The pressure at which the lattice parameter a of Mg (hcp) reaches 3.092 Å, within 0.010 Å, is determined from PBE calculations performed with SIESTA. Calculations were restricted to 0, 1.5, 3 and 6 GPa.

At 0 GPa, a value of 3.193 Å is obtained. Because pressure usually shortens the lattice parameters and the current value was too high, 3 GPa was chosen for the next run, giving 3.114 Å. The last step went in the right direction but not far enough, so 6 GPa is tried next, giving 3.056 Å. No setting meets the tolerance. The neighbouring settings 3 GPa and 6 GPa give results either side of the target of 3.092 Å, but neither lies close enough. The nearer is 3 GPa, with 3.114 Å, and a straight line between the two results reaches 3.092 Å at about 4.1 GPa.